We search 11 crystals of three elements for a maximum zone-centre phonon frequency without LO shift of 153.41 cm⁻¹, allowing a tolerance of 10.00 cm⁻¹. Each candidate is treated individually with GPAW at the SCAN level. The table below lists the previously known mean atomic mass of each candidate.

| candidate | structure | mean atomic mass (u) |
|---|---|---|
| Ga2AsP | P-4m2 | 61.34 |
| RbNaSe | half-Heusler | 62.48 |
| Al2AsP | P-4m2 | 39.96 |
| Na3AuO | Pm-3m | 56.39 |
| ZrPtGe | half-Heusler | 119.64 |
| GaAlP2 | P3m1 | 39.66 |
| CsTlI2 | P-3m1 | 147.77 |
| HfNiSi | half-Heusler | 88.42 |
| CsTlBr2 | P-3m1 | 124.27 |
| Na4AsBr | I4/mmm | 41.13 |
| GaAlAs2 | P3m1 | 61.64 |

For crystals of three elements, prior data suggest that the mean atomic mass and the maximum zone-centre phonon frequency without LO shift move in opposite directions: a higher mean atomic mass mostly coincides with a lower maximum zone-centre phonon frequency without LO shift. This relation is used to guide the search.

Calculation of the maximum zone-centre phonon frequency without LO shift of Na3AuO, the first candidate, gives 386.13 cm⁻¹. The value lies above the target. The next candidate, ZrPtGe, has a higher mean atomic mass of 119.64 u and gives 221.18 cm⁻¹. Drawing a straight line through the last two points, the target corresponds to a mean atomic mass near 145.63 u. Of those left, CsTlI2 is closest at 147.77 u, and its result is 69.23 cm⁻¹. From a straight line through the last two results, a mean atomic mass of about 132.19 u is expected to meet the target. The remaining candidate nearest to this is CsTlBr2, at 124.27 u, giving 94.11 cm⁻¹. We report a negative outcome for this search. The available results, together with the rule used to guide it, place the mean atomic mass of the wanted crystal between 119.64 u and 124.27 u. No candidate that remains untested falls in this window. Among the crystals evaluated, CsTlBr2 came closest, with 94.11 cm⁻¹.